### Crystals that contain silicon screened for a target effective hole mass

Which of 11 crystals that contain silicon has an effective hole mass of 1.33 mₑ, within 0.05 mₑ? To answer this, the effective hole mass is calculated with PBE in GPAW for one candidate after another.

The table below lists the band gap of every candidate, taken from earlier calculations.

| candidate | structure | band gap (eV) |
|---|---|---|
| TiSiS4 | P2 | 0.982 |
| HfPtSi | half-Heusler | 1.228 |
| SiSnC2 | P-4m2 | 1.131 |
| Si7GeC8 | Pm | 2.100 |
| K4Si9Sn3P12 | Pm | 0.891 |
| Cu2HgSiS4 | I-4 | 0.631 |
| Si3SnO8 | Cmmm | 3.096 |
| Si5GeC6 | P31m | 2.382 |
| Si7Ge8Sn | Cm | 0.387 |
| Si5Sn3 | C2/c | 0.489 |
| SiGeO4 | Pmmm | 2.369 |

Since earlier results for crystals that contain silicon mostly pair a larger band gap with a larger effective hole mass, the band gap of each candidate serves as a guide to its effective hole mass. The first candidate is HfPtSi, and its effective hole mass comes out at 0.42 mₑ. This is too low, so the next candidate has a larger band gap: SiGeO4, whose band gap is 2.369 eV. It gives 1.34 mₑ. With this result, the search for a crystal near 1.33 mₑ is complete.